Using MACE-MPA-0 in MACE, we look for the strain along the line at right angles to a shortest lattice vector under uniaxial stress at which In8Te2Se5S (single layer) has a mean nearest-neighbour distance of 2.6942 Å, give or take 0.0010 Å. The workflow supports runs at -3, -1.5, 0, +1.5 and +3 % and at no other settings.

At 0 %, the first run gives 2.6862 Å.

The value so far is too low. Since stretching a crystal usually moves its atoms apart, the next setting to try is +1.5 %, which gave 2.6939 Å.

That falls within the tolerance, which finishes the search after two runs.